# PbBr2 (single layer): setting the lattice parameter a by share of Pb replaced by Cd

Search log for PbBr2 (single layer): which share of Pb replaced by Cd gives a lattice parameter a of 4.1403 Å, with a tolerance of 0.0200 Å? Each point is an r2SCAN calculation in the unnamed code. Runs can be done at 0, 33.3, 66.7 and 100 % only.

Run 1, at 100 %, comes out at 4.0120 Å. With the starting run at the edge of the range and its value too low, all remaining candidates lie on one side. Result for 33.3 %: 4.3097 Å.

Drawing a straight line through the two latest results puts the target at about 71 %, so 66.7 % is used as the nearest available setting. Result: 4.1521 Å. This meets the tolerance. Search finished.